### Searching crystals of space group P3m1 for a chosen minimum direct gap

We looked among 9 crystals of space group P3m1 for one whose minimum direct gap came to 0.75 eV, within 0.05 eV, calculating one candidate after another with r2SCAN+D3(BJ) in the unnamed plane-wave code. Below are the candidates together with their mean nearest-neighbour distance, as found in earlier calculations.

| candidate | mean nearest-neighbour distance (Å) |
|---|---|
| Ga4Se3S | 2.4192 |
| ScAl2InN4 | 1.9580 |
| Ga3AsP2 | 2.3627 |
| SbTeI | 3.0543 |
| Mo4Se3S5 | 2.4430 |
| PTeI | 2.7846 |
| HfSn2SeS5 | 2.5772 |
| TiSn2SeS5 | 2.5381 |
| YScInN3 | 2.3105 |

Earlier results for crystals of space group P3m1 showed that those with a larger mean nearest-neighbour distance mostly had a smaller minimum direct gap, and this guided the choice.

The first candidate was ScAl2InN4, with a minimum direct gap of 1.99 eV.

That was too high, so the next candidate had a larger mean nearest-neighbour distance: TiSn2SeS5, with 2.5381 Å. It gave 0.42 eV.

A straight line through the last two results put the target at a mean nearest-neighbour distance of about 2.4162 Å. Of the remaining candidates, Ga4Se3S came nearest, with 2.4192 Å, and it gave 1.59 eV.

Fitting a straight line to the two latest results gave a mean nearest-neighbour distance of about 2.5046 Å. The nearest remaining candidate, Mo4Se3S5 with 2.4430 Å, yielded 0.76 eV.

This was the crystal in question, since its value lay within the tolerance of the target.